The aim is a lattice parameter a of 11.9079 Å for Ga2O3 (C2/m), within 0.0300 Å, by changing the share of Ga replaced by Al. Each setting was calculated with SevenNet-0, using SevenNet 0.13.0. One thing to be aware of is that the setting cannot be varied freely. Runs are possible at 0, 25, 50, 75 and 100 % and at no other values.

Starting at 50 %, the value is 12.2512 Å. That is too high, and one run alone does not tell which way to go, so the second run is at 75 %. It gives 12.0657 Å. From the last two runs, a linear estimate gives about 96 %. Taking the nearest available setting, 100 %, the result is 11.9083 Å. This result is within the tolerance, which ends the search.